The question is at which biaxial strain in the (100) plane the strain normal to the plane of ZrHf3O8 (P-4m2) reaches -1.3 %, to within 0.1 %. Calculations with VASP 6.6.1 at the PBEsol level are used to answer it. Calculations are, however, available only at -1.6, -0.8, +0.8 and +1.6 %, so the answer must be drawn from these settings alone.

At -1.6 %, the calculation yields 1.3 %.

-0.8 % is the setting taken next. The reasoning is straightforward: the value is at present too high, and a crystal that is stretched in a plane usually gets thinner across it. At -0.8 % the calculation gives 0.6 %.

On a linear estimate, the target should be met at approximately +1.37 %. The closest setting on offer is +1.6 %, and there the result is -1.2 %.

This agrees with the target of -1.3 % to within the tolerance, and the search ends after three runs.